At which pressure does Ni3PdGe4 (Pm) have a lattice parameter c of 5.89 Å, within 0.01 Å? We answer this question with PET-OMat-S calculations in UPET. The calculations are possible at 0, 5, 10 and 15 GPa and at no other setting.

At 0 GPa, our first run yields 5.98 Å. So far the result is too high. We know that pressure usually shortens the lattice parameters. This points to 10 GPa, which yields 5.82 Å.

A linear estimate from the last two points puts the target at about 5.6 GPa. The closest setting available is 5 GPa, and it yields 5.89 Å. This meets the target of 5.89 Å within the tolerance, and the search finishes after three runs.